Among 13 crystals that contain aluminium, we want one with a minimum direct gap of 5.462 eV, accepting a deviation of up to 0.100 eV. The candidates are run one by one with r2SCAN+D3(BJ)-ATM in the unnamed code.

Previous calculations supply the volume per atom of each candidate. They are summarised in the following table.

| candidate | volume per atom (Å³) |
|---|---|
| Ba2NbAlO6 (P4/mmm) | 12.790 |
| AlInCdO4 (R3m) | 12.148 |
| ZnAlNO (Pca2_1) | 10.938 |
| BaZrAl2O6 (R32) | 10.769 |
| Al2Ga4As3P3 (P1) | 21.317 |
| Al2SeS2 (P-3m1) | 22.369 |
| AlGaCu2S4 (I-42m) | 18.230 |
| AlInSbAs (P3m1) | 28.544 |
| CaAlAsO (P6_3mc) | 18.316 |
| ScAlO3 (R3c) | 9.687 |
| Ti2AlCuO6 (R3) | 9.711 |
| AlGaAg2O4 (R-3m) | 11.405 |
| Sc4AlN5 (C2/m) | 10.720 |

We let earlier results guide the search. For crystals that contain aluminium, those with a larger volume per atom have mostly shown a smaller minimum direct gap.

The search begins with Ba2NbAlO6, with a minimum direct gap of 1.128 eV. That is too low, so the next candidate should have a smaller volume per atom. We chose ScAlO3, whose volume per atom is 9.687 Å³, and it gives 5.400 eV. The result lies close enough to 5.462 eV, which makes this crystal the one we wanted. The search ended after two runs.